**Finding a target density among crystals that contain nickel**

Question: which of 9 crystals that contain nickel has a density of 10.367 g/cm³, within 0.090 g/cm³? Method: PBEsol in GPAW 26.7.0, one candidate per run.

The mean atomic mass of each candidate is already known and listed below.

| candidate | structure | mean atomic mass (u) |
|---|---|---|
| Mn3NiF8 | P-42m | 31.29 |
| NiAgAu2Sn4 | P2/m | 129.42 |
| CoNiSn2 | P4/mmm | 88.76 |
| NiAu4 | Im-3m | 169.31 |
| In2Ni2Pd | P3m1 | 90.69 |
| NiCuAg4Sn2 | Pm | 98.89 |
| NiCu2AuSn2 | I4mm | 103.36 |
| NiPdPt2Si4 | Pm | 83.45 |
| ZrNiPd2Ge4 | Pm | 81.66 |

Earlier results for crystals that contain nickel show that a higher mean atomic mass mostly goes with a higher density. This guides the choice of candidates. Starting with NiPdPt2Si4 gives 9.821 g/cm³. Below the target. The search turns to CoNiSn2, whose mean atomic mass is 88.76 u, a higher value. Its result is 9.729 g/cm³. CoNiSn2 did not behave as the rule of thumb expects. Its result went further from the target. So the mean atomic mass alone does not decide. To raise the value, a candidate with a higher mean atomic mass is taken: NiCuAg4Sn2, at 98.89 u. The result is 9.960 g/cm³. The last two points, joined by a straight line, reach the target near a mean atomic mass of 116.74 u. NiAgAu2Sn4 is the nearest candidate left (129.42 u). It gives 10.316 g/cm³. That is close enough to 10.367 g/cm³. This crystal is the one looked for.